Screening crystals of three elements for a target elastic constant C33

To find which of 10 crystals of three elements had an elastic constant C33 of 292 GPa (tolerance 10 GPa), I calculated the elastic constant C33 candidate by candidate using UPET 0.3.1 with PET-OMAD-S.

The volume per atom of each candidate was already known from earlier calculations:

| candidate | volume per atom (Å³) |
|---|---|
| NaInO2 (R-3m) | 12.48 |
| SrNiCl6 (R-3m) | 22.98 |
| Ta2Nb2C3 (R3m) | 12.17 |
| CaBe2Sb2 (P-3m1) | 21.47 |
| Si14GeSn (P-42m) | 20.92 |
| SnPbTe2 (R-3m) | 32.20 |
| GaIr2Bi (P-6m2) | 18.72 |
| AlCuIr2 (P4/mmm) | 12.97 |
| CsScSe2 (R-3m) | 28.03 |
| Hf3Si3N8 (P-6) | 13.39 |

For crystals of three elements, a larger volume per atom had mostly gone with a lower elastic constant C33 in earlier results. I chose candidates with that in mind.

1. My first pick was CaBe2Sb2, with a result of 92 GPa.
2. Since the value was too low, I went for Ta2Nb2C3, with a smaller volume per atom of 12.17 Å³. It came out at 407 GPa.
3. A linear estimate from the previous two results put the target at a volume per atom near 15.57 Å³. Next was Hf3Si3N8, whose volume per atom of 13.39 Å³ was the closest left, and it came out at 350 GPa.
4. Too high, so I moved to a larger volume per atom and tried GaIr2Bi, whose volume per atom is 18.72 Å³. The result was 289 GPa.

That matched the target of 292 GPa within the tolerance, which made this crystal the answer.